Finding the strain along [11-20] under uniaxial stress that gives ZnCd2Cl6 (P-3m1) a target band gap

Using GPAW 26.7.0 with PBE, we search for the strain along [11-20] under uniaxial stress at which ZnCd2Cl6 (P-3m1) has a band gap of 3.65 eV, to within 0.01 eV. Before these calculations, all structures had been relaxed with r2SCAN+D3(BJ). Runs can be done at 0, +1.5, +3 and +4.5 %, but not at any setting in between or beyond.

The search begins at +3 %, with a result of 3.61 eV.

We are below the target, and with only one run we cannot say which way to go. Trying +1.5 % gives 3.64 eV.

This lies within the tolerance, and we stop here after two runs.